**Which biaxial strain in the (0001) plane brings the volume per atom of Bi2Te2S (R-3m) to a set value?**

Which biaxial strain in the (0001) plane gives Bi2Te2S (R-3m) a volume per atom of 30.2 Å³, to within 0.1 Å³? Runs with PBE+D3(BJ) in Quantum ESPRESSO 7.5 settle the question. You can run the calculation only at -0.8, 0, +0.8 and +1.6 %.

The first run, at 0 %, gives 30.5 Å³. The current value is too high. From physics we know that stretching a crystal usually gives it more volume, so -0.8 % is the sensible next choice. It yields 30.2 Å³. With this result the search is complete.